Matching of a target Young's modulus within a set of crystals that contain selenium

Among 13 crystals that contain selenium, the one with a Young's modulus of 46.68 GPa, within 0.60 GPa, is sought. The Young's modulus is calculated for one candidate at a time with r2SCAN+D4 in the unnamed code. The mean nearest-neighbour distance of each candidate, known from earlier calculations, is listed in the following table.

| candidate | structure | mean nearest-neighbour distance (Å) |
|---|---|---|
| Bi2Te2Se | R-3m | 3.05 |
| Ga4TeSe2S | P3m1 | 2.45 |
| CdSe | P4/nmm | 2.72 |
| Ga2SeS | P-6m2 | 2.39 |
| Al4TeSe2S | P3m1 | 2.47 |
| In2SeS | P-3m1 | 2.58 |
| Mg3Zn2CdSe6 | P31m | 2.50 |
| In2SeS | P-6m2 | 2.58 |
| Zn3CdSe4 | I-42m | 2.51 |
| Al2SeS | P-6m2 | 2.38 |
| ZnCdSe2 | P-4m2 | 2.62 |
| CdSe | zinc blende | 2.65 |
| ZnSe | P4/nmm | 2.50 |

For crystals that contain selenium, a larger mean nearest-neighbour distance has been found in earlier results to go mostly with a lower Young's modulus, and the selection was guided accordingly. For In2SeS (P-6m2), the first candidate, the Young's modulus is calculated to be 38.05 GPa. Since the value is too low, the search moves to a smaller mean nearest-neighbour distance. For Al2SeS, with 2.38 Å, 47.04 GPa is obtained. This crystal is thus the one sought, and no further candidates were calculated. In total, two runs were made.